### Which of the crystals that contain tin had the volume per atom we wanted

The question was which of 12 crystals that contain tin had a volume per atom of 11.94 Å³, within 0.70 Å³. We calculated the volume per atom one candidate at a time, with LDA in SIESTA.

The table below gave the mean atomic mass of each candidate, known before the search started.

| candidate | mean atomic mass (u) |
|---|---|
| Sr2TiSnO6 (P4/mmm) | 43.8 |
| Sr2SnPbO6 (Pmm2) | 59.7 |
| FeOs2Sn (Heusler) | 138.8 |
| NbSiSnC (P3m1) | 62.9 |
| InNi3Sn2 (P6/mmm) | 88.1 |
| TaSnSe4 (P2/m) | 102.6 |
| Sn2Se3S (Cm) | 84.4 |
| Rb2SrSnIBr5 (Pmmm) | 90.4 |
| CdSn5O6 (Cm) | 66.8 |
| Ba2TiSnO6 (Amm2) | 53.7 |
| SnPb4Te4S (R3m) | 149.0 |
| InAgSn (P3m1) | 113.8 |

For crystals that contain tin, earlier results suggested that when the mean atomic mass was higher, the volume per atom was mostly larger too. That steered the choice.

We picked CdSn5O6 to start with, and it came out at 16.65 Å³. With the result above the target, we chose Sr2TiSnO6, which had a lower mean atomic mass at 43.8 u, and got 12.37 Å³. That matched 11.94 Å³, which made this the crystal we had been after.